## Tuning the mean nearest-neighbour distance of MgGeSe3 (R3c) through the share of Ge replaced by Si

The aim of this part is to find the share of Ge replaced by Si at which the mean nearest-neighbour distance of MgGeSe3 (R3c) reaches 2.4655 Å, to within 0.0020 Å, using PET-OMAD-S calculations in UPET. Only the settings 0, 25, 50, 75 and 100 % were available for the runs.

A first run was made at 25 % and gave 2.4771 Å.

This value is higher than the target, and to find out which way to go a second run was made at 50 %, which gives 2.4660 Å.

This meets the target of 2.4655 Å within the tolerance, which brought the search to an end.